# Finding the biaxial strain in the (001) plane that gives ZnCoO2 (Cm) a chosen volume per atom

At which biaxial strain in the (001) plane does the volume per atom of ZnCoO2 (Cm) reach 11.48 Å³, to within 0.01 Å³? Calculations with PBEsol in VASP 6.6.1 are used to find out. The choice of settings is limited to -3, -2, -1 and 0 %, and no further values can be calculated.

Starting at -2 %, we obtain 11.42 Å³.

The current value is too low. It is known that stretching a crystal usually gives it more volume, so the appropriate next step is -1 %, for which the value is 11.48 Å³.

Since this is close enough to 11.48 Å³, the search ends at this point.